This section looks for the biaxial strain in the (001) plane at which the elastic constant C33 of Si3Sn (P-4m2) is 122.6 GPa, within 0.9 GPa. All runs use PBEsol in Quantum ESPRESSO 7.5. The accessible settings are limited to -0.75, 0, +0.75 and +1.5 %, and no intermediate values can be run.

The search starts at +1.5 %, which gives 110.2 GPa.

Because the opening run used the extreme setting and fell short of the target, the remaining options all lie on one side of it. Next in line is 0 %, with a result of 122.0 GPa. Here the result falls within the tolerance, which concludes the search.